Question: at which biaxial strain in the (001) plane does the effective hole mass of CdGe2SnO7 (C2) reach 2.226 mₑ, within 0.005 mₑ? Calculations with r2SCAN in VASP are used to find out. Calculations are limited to -2.4, -1.6, -0.8 and 0 %.

First run at -1.6 %: 2.251 mₑ. Since the value is too high and the trend is unknown, a test run follows at -2.4 %: 2.223 mₑ. Close enough to 2.226 mₑ. Stopped after two runs.